**Searching crystals that contain germanium for a chosen minimum direct gap**

Here is our question. Which of 10 crystals that contain germanium has a minimum direct gap of 3.347 eV, within 0.100 eV? We calculate the minimum direct gap for one candidate at a time, using HSE06@PBE in GPAW. All structures had been relaxed in advance. That relaxation used PBEsol, a different method.

We already know the mean atomic mass of each candidate. They are shown in the table below.

| candidate | structure | mean atomic mass (u) |
|---|---|---|
| MgZnGe2O4 | P3m1 | 37.37 |
| Mg4Hf2SiGeN8 | P1 | 41.69 |
| Li2GePbTe4 | I-4 | 100.51 |
| Si3Ge3Sn2 | Cm | 67.45 |
| Na3AlGeSe | Ima2 | 41.26 |
| Zr2SiGeO8 | Cmmm | 34.26 |
| SiGe5N8 | F-43m | 35.95 |
| Ge2SiN4 | R3m | 32.77 |
| Si5Ge3 | P-4m2 | 44.79 |
| MgZnGeO4 | Imma | 32.33 |

We can use earlier results for crystals that contain germanium. In these, a higher mean atomic mass usually comes with a smaller minimum direct gap. So the mean atomic mass helps us choose. We start with Si3Ge3Sn2. The calculation gives 0.699 eV. The value lies below the target. The next candidate should have a lower mean atomic mass. Ge2SiN4 has 32.77 u, and it gives 3.182 eV. The target is higher than this. We move to a crystal with a lower mean atomic mass. That is MgZnGeO4, at 32.33 u. The result is 3.864 eV. This search ends without finding the wanted crystal. The results so far narrow the mean atomic mass down to a range. The search rule narrows it in the same way. That range runs from 32.33 u to 32.77 u. No untried candidate has a mean atomic mass inside it. The closest we came was Ge2SiN4, at 3.182 eV.